Our task is to locate the biaxial strain in the (0001) plane that brings the band gap of Zn2SiSnO6 (R3) to 1.802 eV, within 0.030 eV, by means of PBE calculations in the unnamed code. The search is restricted to the settings at which runs can be performed, namely -2.4, -1.2, 0, +1.2 and +2.4 %.

The calculation at 0 %, our starting point, gives 2.157 eV.

This is too high. With a single run the direction is not yet known, so a second run is made at +2.4 %. It gives 1.802 eV.

This value is close enough to 1.802 eV, and the search is complete after two runs.